# Searching crystals of space group Pm for a crystal of given minimum direct gap

Among 12 crystals of space group Pm, find one with a minimum direct gap of 1.271 eV (tolerance 0.100 eV). Calculations: HSE06@PBE in GPAW, one candidate per run. All structures had been relaxed with PBEsol before these runs.

The mean atomic mass is already known for each candidate:

| candidate | mean atomic mass (u) |
|---|---|
| Al7GaN8 | 23.17 |
| AlGaIn2N4 | 47.80 |
| NaTlH2O2 | 43.56 |
| Zn3CdTe4 | 102.37 |
| NaLaZn2Cd2P4 | 64.14 |
| Si2GeSnO8 | 31.29 |
| AlGa5P6 | 46.79 |
| HfMoO5 | 50.63 |
| Si7SnC8 | 25.71 |
| Zr3HfS8 | 59.05 |
| Al4As3P | 45.46 |
| HfGe5N8 | 46.69 |

Going by past results for crystals of space group Pm, those with a higher mean atomic mass mostly show a smaller minimum direct gap, and the candidate is chosen accordingly. Starting with Al4As3P: 2.380 eV. Above the target. A higher mean atomic mass is tried with NaLaZn2Cd2P4 (64.14 u), which gives 1.326 eV. So this one matches 1.271 eV, and the search ends here.